### WTeS (single layer): reaching a target lattice parameter a by varying the share of W replaced by Mo

This search concerns WTeS (single layer). We want its lattice parameter a to come to 3.3577 Å, within 0.0020 Å, by choosing the share of W replaced by Mo. Each setting is calculated with PET-MAD-S 1.6 in UPET 0.3.1. Only a fixed set of settings is available. These are 0, 25, 50, 75 and 100 %.

The first run is at 100 %. It gives 3.3744 Å. The first run used the setting at one end of the range, and its result was too high. Only settings on one side of it are left. The next run uses 50 %. It gives 3.3587 Å. The value lies within the tolerance. We stop after two runs.